Searching films that contain germanium for a wanted minimum direct gap

Which of these 10 films that contain germanium has a minimum direct gap of 1.794 eV, within 0.200 eV? I answered this with HSE06 calculations in the unnamed plane-wave code, one candidate after another. Below is the mean nearest-neighbour distance of each candidate, taken from earlier calculations.

```json
[
  {"candidate": "ZrGe2O6(10-11)", "crystal structure": "P-31m", "film": "12.4 Å", "mean nearest-neighbour distance (Å)": 1.8627},
  {"candidate": "MgAg2GeTe4(100)", "crystal structure": "I-42m", "film": "6.3 Å", "mean nearest-neighbour distance (Å)": 2.6445},
  {"candidate": "GeSn4Te5(110)", "crystal structure": "I4", "film": "13.9 Å", "mean nearest-neighbour distance (Å)": 2.9120},
  {"candidate": "In2GeTe(110)", "crystal structure": "I-42d", "film": "4.5 Å", "mean nearest-neighbour distance (Å)": 2.6845},
  {"candidate": "ZnGeO3(10-11)", "crystal structure": "R-3", "film": "12.4 Å", "mean nearest-neighbour distance (Å)": 1.8396},
  {"candidate": "MgGeO3(10-11)", "crystal structure": "R-3", "film": "12.3 Å", "mean nearest-neighbour distance (Å)": 1.8576},
  {"candidate": "CdGeN2(010)", "crystal structure": "Pna2_1", "film": "10.3 Å", "mean nearest-neighbour distance (Å)": 1.9154},
  {"candidate": "Zn2GeSnAs4(100)", "crystal structure": "I-4", "film": "5.7 Å", "mean nearest-neighbour distance (Å)": 2.4385},
  {"candidate": "Ag2GeTeS2(100)", "crystal structure": "Imm2", "film": "6.2 Å", "mean nearest-neighbour distance (Å)": 2.3499},
  {"candidate": "GeO2(101)", "crystal structure": "P4_12_12", "film": "12.3 Å", "mean nearest-neighbour distance (Å)": 1.7550}
]
```

For films that contain germanium, earlier results suggest that the minimum direct gap is mostly smaller when the mean nearest-neighbour distance is larger. I pick the next candidate with this in mind.

The first candidate is GeO2(101), and its minimum direct gap comes out as 5.116 eV.

To bring the value down I go to a larger mean nearest-neighbour distance: MgAg2GeTe4(100) at 2.6445 Å gives 2.205 eV.

Going by a straight line through the last two results, the target lies near a mean nearest-neighbour distance of 2.7701 Å. The closest remaining candidate is In2GeTe(110), at 2.6845 Å, which gives 1.837 eV.

This crystal meets the target within the tolerance, and I stopped after three runs.